The question here concerns H2C3S2 (P2_1/c): what pressure brings its lattice parameter b to 3.623 Å, give or take 0.020 Å? Calculations with rVV10, carried out in the unnamed code, provide the answer. For this question we are restricted to runs at 0, 1.5, 3, 4.5 and 6 GPa.

The search opens with a run at 3 GPa, and the result is 3.681 Å.

The result up to this point is too high. It is known that pressure usually shortens the lattice parameters, so the setting has to be shifted accordingly, and with 6 GPa the calculation gives 3.557 Å.

Drawing a straight line through the two latest results, we expect the target near 4.4 GPa. We therefore run at 4.5 GPa, the closest setting available, and obtain 3.614 Å.

Since this is within the tolerance, no further runs are needed, and the search ends after three runs.